### Density of states near the Fermi level across crystals that contain iron: search for a target value

Among 10 crystals that contain iron, we look for one whose density of states near the Fermi level equals 0.832 states/eV per atom, within 0.040 states/eV per atom, calculating one candidate after another with LDA in Quantum ESPRESSO. A relaxation with PBE precedes these calculations and supplies the crystal structures. For all candidates, the mean atomic mass is available beforehand, as listed below.

| candidate | mean atomic mass (u) |
|---|---|
| FeCoPd (I4mm) | 74 |
| Sr2FePtO6 (P4/mmm) | 52 |
| MnFePdPt (P4mm) | 103 |
| MnFeNi2 (P4/mmm) | 57 |
| Fe2CoAu (Pmmm) | 92 |
| FeNiIr2 (P4/mmm) | 125 |
| Sr2FeOsO6 (P4/mmm) | 52 |
| MnFeCoPt (P4mm) | 91 |
| NbFePb2O6 (P4/mmm) | 66 |
| Ba2NbFeO6 (P4/mmm) | 52 |

Earlier results for crystals that contain iron show that those with a higher mean atomic mass mostly have a higher density of states near the Fermi level. This guides the choice of the next candidate.

A calculation on Ba2NbFeO6 opens the search and returns 0.251 states/eV per atom. Since the value is too low, the next choice is Fe2CoAu, with a higher mean atomic mass of 92 u. The calculation returns 0.832 states/eV per atom. With this result, the crystal matches the target, and the search finishes.